The elastic constant C13 of SiO2 (rutile) as a function of pressure

Using Quantum ESPRESSO with PBEsol, we search for the pressure giving SiO2 (rutile) an elastic constant C13 of 186 GPa, within 2 GPa. Runs can only be done at 0, 4, 8 and 16 GPa.

At 4 GPa, the first result is 197 GPa. That is too high, and one run does not show which way to go, so a second run follows at 16 GPa. It gives 229 GPa. Next, a linear estimate: about -0.1 GPa. The nearest available setting is 0 GPa, and it gives 186 GPa. Since this falls within the tolerance, no further run is needed.